# Reaching a target lattice parameter b in InSe (P6_3/mmc) by varying the share of In replaced by Al

Goal: a lattice parameter b of 6.58 Å for InSe (P6_3/mmc), within 0.02 Å, by choosing the share of In replaced by Al. Method: r2SCAN+D3(BJ), run in VASP 6.6.1. Only the settings 0, 12.5, 62.5, 75 and 100 % are open to us.

The first run, at 62.5 %, gives 6.64 Å. Too high so far. We cannot yet tell which way to move. The second run, at 100 %, yields 6.47 Å. By a linear estimate, the target lies at about 76 %. The nearest setting available is 75 %, which yields 6.59 Å. The result is close enough to 6.58 Å. The search is complete after three runs.